It is asked at which biaxial strain in the (0001) plane the volume per atom of Ni2Cu5 (R-3m) reaches 10.47 Å³, within 0.03 Å³. The question is answered by calculations with LDA in VASP 6.6.1. The settings open to calculation are restricted to -2.4, -1.2, 0, +1.2 and +2.4 %.

A value of 10.63 Å³ results from the first run, at 0 %. Because the current result is too high and stretching a crystal usually gives it more volume, the search proceeds to −2.4 %. The value found there is 10.30 Å³. A linear estimate from the last two runs places the target at about −1.2 %. The run is therefore made at −1.2 %, the nearest available setting, and yields 10.47 Å³. With this result the target of 10.47 Å³ is reached within the tolerance, and the search is ended.